This section identifies which of 10 crystals of space group Pmm2 that contain carbon has a density of 12.04 g/cm³, within 0.30 g/cm³. We calculated candidates one by one with PET-OMat-S in UPET.

The known mean atomic mass of every candidate is listed below.

\begin{tabular}{lr}
\hline
candidate & mean atomic mass (u) \\
\hline
ZrTa3C4 & 85.3 \\
TaWSiC & 101.2 \\
Si5Ge2SnC4 & 37.7 \\
GeSnPbC & 102.6 \\
TaVCN & 64.5 \\
MgInB2C2 & 30.8 \\
SnGeSiC & 57.9 \\
Si3Sn4C & 71.4 \\
Si5Ge2PbC4 & 45.1 \\
AlC2N & 16.3 \\
\hline
\end{tabular}

Earlier results for crystals of space group Pmm2 that contain carbon show that those with a higher mean atomic mass mostly have a higher density. We used this to guide the choice. The first candidate is AlC2N. Its density is 3.23 g/cm³. To raise the result, we chose TaWSiC, whose mean atomic mass is higher (101.2 u). This gives 12.22 g/cm³. TaWSiC gives 12.22 g/cm³, which meets the target of 12.04 g/cm³. In total we made two runs.